In this exercise, the pressure is varied until the volume per atom of AlAs (zinc blende) lies within 0.030 Å³ of 23.130 Å³. The volume per atom is calculated with PET-OMat-S in UPET. You may choose from 0, 0.5, 1, 1.5 and 2 GPa, and no other settings are possible.

The first run, at 0 GPa, gives 23.555 Å³. So far the result is too high, and it is known that pressure lowers the volume per atom. The search therefore continues with 0.5 GPa and obtains 23.384 Å³. Further along the same way, at 1 GPa, the result is 23.219 Å³. A straight line through the last two runs reaches the target at about 1.27 GPa. The nearest available setting is 1.5 GPa, which gives 23.061 Å³. In the end, neither 1 GPa nor 1.5 GPa gives a result within the tolerance, although 23.130 Å³ lies between their results and the two settings are neighbours. The closer one is 1.5 GPa, at 23.061 Å³. A straight line through both results hits the target near 1.28 GPa.